Among 12 crystals that contain gallium, we looked for a minimum direct gap of 2.2 eV to within 0.1 eV, calculating one candidate at a time with PBEsol in VASP.

Each candidate's formation energy had been calculated earlier. These values are given below.

```json
[
  {"candidate": "Al3GaCu4O8", "structure": "P-3m1", "formation energy (eV/atom)": -1.9624},
  {"candidate": "Ga4AsP3", "structure": "I-42m", "formation energy (eV/atom)": -0.3796},
  {"candidate": "Al2Ga2InP5", "structure": "Imm2", "formation energy (eV/atom)": -0.4194},
  {"candidate": "YSc3Ga3In2N9", "structure": "P31m", "formation energy (eV/atom)": -0.8949},
  {"candidate": "Ga3InN4", "structure": "P-43m", "formation energy (eV/atom)": -0.4294},
  {"candidate": "Ca2Ga2HgO6", "structure": "R-3m", "formation energy (eV/atom)": -1.6981},
  {"candidate": "Ga2In3N5", "structure": "C2/m", "formation energy (eV/atom)": 0.0641},
  {"candidate": "AlGa4Sb5", "structure": "R3m", "formation energy (eV/atom)": -0.1156},
  {"candidate": "Ga4AsP3", "structure": "Pm", "formation energy (eV/atom)": -0.3666},
  {"candidate": "AlGaCu2O4", "structure": "P-3m1", "formation energy (eV/atom)": -1.7727},
  {"candidate": "Ca2TaGaO6", "structure": "I4/m", "formation energy (eV/atom)": -2.8595},
  {"candidate": "AlGa2BiO6", "structure": "Cm", "formation energy (eV/atom)": -1.9549}
]
```

Among crystals that contain gallium, a higher formation energy had mostly gone with a smaller minimum direct gap in earlier results, and we chose candidates accordingly.

A first calculation for Ca2TaGaO6 gave 4.3 eV.

Since the result was too high, we chose YSc3Ga3In2N9, with a higher formation energy (-0.8949 eV/atom). Its result was 2.0 eV.

The value was below the target. We moved to a lower formation energy and took Ca2Ga2HgO6 (-1.6981 eV/atom), which gave 0.6 eV.

The result of Ca2Ga2HgO6 moved away from the target despite its formation energy, so the rule of thumb did not hold here. We continued. Since the result was too low, we chose Al3GaCu4O8, with a lower formation energy (-1.9624 eV/atom). Its result was 2.3 eV.

The result was within the tolerance, and the search ended with this crystal.